Searching crystals that contain sulfur for a target bulk modulus

We search 11 crystals that contain sulfur for a bulk modulus of 37.0 GPa, allowing 4.0 GPa. One candidate at a time is calculated with PET-OMAD-S in UPET 0.3.1. Before the search, the mean nearest-neighbour distance of each candidate is known from previous calculations, as listed below.

\begin{tabular}{lrr}
\hline
candidate & structure & mean nearest-neighbour distance (Å) \\
\hline
KNaAg4S3 & Cm & 2.61 \\
Li8Te3S & Pm-3m & 2.62 \\
GaInS2 & Pmn2\_1 & 2.42 \\
ZnCd3S4 & P-43m & 2.41 \\
TiVW2S8 & Cmm2 & 2.32 \\
BeAg2SiS4 & C2 & 2.17 \\
Cs5KS6 & Amm2 & 2.74 \\
Zr2Hf2Si4SeS3 & I4mm & 2.60 \\
Mg5TeS4 & I4/m & 2.54 \\
Cd7SeS6 & R3m & 2.53 \\
TaNbCS & Imm2 & 2.32 \\
\hline
\end{tabular}

For crystals that contain sulfur, earlier results link mean nearest-neighbour distance and bulk modulus: where the mean nearest-neighbour distance is larger, the bulk modulus is mostly lower. This trend guides the choice. The first candidate is TiVW2S8, with a bulk modulus of 116.8 GPa. The result is too high. With a larger mean nearest-neighbour distance of 2.53 Å, Cd7SeS6 is next and gives 59.0 GPa. A straight line through the last two results puts the target at a mean nearest-neighbour distance of about 2.61 Å. Of the remaining candidates, KNaAg4S3 comes nearest, at 2.61 Å, and gives 36.8 GPa. The match is within the tolerance, so the search over crystals is complete.